### A target minimum direct gap among crystals with the rock-salt structure

The task is to find which of 13 crystals with the rock-salt structure has a minimum direct gap of 3.3 eV, within 0.2 eV. The minimum direct gap is calculated for one candidate at a time with r2SCAN in VASP 6.6.1. These calculations start from structures relaxed with another method, PBE. The mean atomic mass of each candidate is already known and is listed below.

```json
[
  {"candidate": "BaS", "mean atomic mass (u)": 85},
  {"candidate": "AgCl", "mean atomic mass (u)": 72},
  {"candidate": "BaSe", "mean atomic mass (u)": 108},
  {"candidate": "NaCl", "mean atomic mass (u)": 29},
  {"candidate": "TlI", "mean atomic mass (u)": 166},
  {"candidate": "MgS", "mean atomic mass (u)": 28},
  {"candidate": "PbS", "mean atomic mass (u)": 120},
  {"candidate": "InN", "mean atomic mass (u)": 64},
  {"candidate": "SrO", "mean atomic mass (u)": 52},
  {"candidate": "ScN", "mean atomic mass (u)": 29},
  {"candidate": "MgO", "mean atomic mass (u)": 20},
  {"candidate": "CaS", "mean atomic mass (u)": 36},
  {"candidate": "SnTe", "mean atomic mass (u)": 123}
]
```

The choice of candidate follows a trend from earlier results for crystals with the rock-salt structure: where the mean atomic mass is higher, the minimum direct gap is mostly smaller.

1. The first run, for NaCl, yields a minimum direct gap of 5.8 eV.
2. The result is too high, so the next candidate has a higher mean atomic mass: BaS, with 85 u. It gives 2.7 eV.
3. The last two results define a straight line that meets the target at a mean atomic mass of about 74 u. The nearest remaining candidate, AgCl at 72 u, yields 3.4 eV.

That is within the tolerance, which ends the search with this crystal.